Finding the pressure at which ScAlGa2N4 (P-42m) reaches a given band gap

At which pressure does ScAlGa2N4 (P-42m) have a band gap of 2.867 eV, within 0.020 eV? The calculations below, done with PBEsol in VASP, answer this. Settings other than 0, 4, 8, 12 and 16 GPa cannot be run.

The first setting is 0 GPa. The result is 2.521 eV. With the first run at the limit of the range giving a value that was too low, every remaining setting lies on one side of it. Next in line was 4 GPa, which gave 2.645 eV. A linear estimate through the last two runs gives about 11.2 GPa. 12 GPa is the nearest setting there, with 2.869 eV. That is close enough to 2.867 eV, so no further runs are needed.